The aim is to find the biaxial strain in the (010) plane at which the volume per atom of BaCaTi2O6 (Amm2) reaches 12.42 Å³, within 0.05 Å³. Calculations with MACE-MPA-0 in MACE 0.3.16 answer this. Calculations could be carried out at -3, -1.5, 0, +1.5 and +3 % and at no other settings.

Run one is at 0 %, with a result of 12.67 Å³. The value obtained so far is too high. Since stretching a crystal usually gives it more volume, the search moves to -3 %. This run gives 12.15 Å³. The last two runs suggest, on a straight line, a setting of about -1.4 %. The closest available choice is -1.5 %, which gives 12.40 Å³. This value meets the target of 12.42 Å³ within the tolerance. The search is complete.